# Selecting one of the crystals that contain zirconium by its formation energy

I looked for a crystal among 10 crystals that contain zirconium with a formation energy of -3.43 eV/atom, within 0.10 eV/atom, calculating the formation energy for one candidate at a time with PBE in CP2K.

Each candidate's mean nearest-neighbour distance was already available from earlier calculations. I list them here.

```
candidate	structure	mean nearest-neighbour distance (Å)
ZrWSi2Ge2	Amm2	2.7492
ZrCu	Cm	2.6560
BaZrSeO2	P4/mmm	2.4520
Zr2HfTaN4	P3m1	2.2463
LiZr2BiO6	P4/mmm	2.2297
ZrTaCu2	Pmma	2.5995
Zr2HfN3	Immm	2.2654
Y2Zr2O7	Fd-3m	2.1433
ZrHfSO	P3m1	2.4411
ZrTi3O8	Pm	1.8692
```

Among crystals that contain zirconium, a larger mean nearest-neighbour distance has mostly gone with a higher formation energy in earlier results, and I chose candidates accordingly.

The first candidate is LiZr2BiO6, whose formation energy comes out as -2.43 eV/atom. Because this is too high, I picked Y2Zr2O7 next, with a smaller mean nearest-neighbour distance (2.1433 Å). The calculation yields -3.48 eV/atom. Y2Zr2O7 meets the target with -3.48 eV/atom, after two runs.